## Dependence of the density of PdPtSi2 (Pmc2_1) on strain along [001] under uniaxial stress

Calculations with rev-vdW-DF2, performed in CP2K 2026.2, were used to establish at which strain along [001] under uniaxial stress the density of PdPtSi2 (Pmc2_1) came to 9.82 g/cm³ within a tolerance of 0.01 g/cm³. The calculations were restricted to -2, -1, 0, +1 and +2 %, and no other settings were available.

The search began at 0 %, where the result was 9.75 g/cm³. The current value was too low, and because stretching a crystal usually lowers its density, the search turned to the side this implied. At −1 % the result was 9.79 g/cm³. A straight line through the last two results reached the target at about −1.8 %. The nearest available setting was −2 %, which gave 9.83 g/cm³. This met the target of 9.82 g/cm³ within the tolerance, and no further runs were made.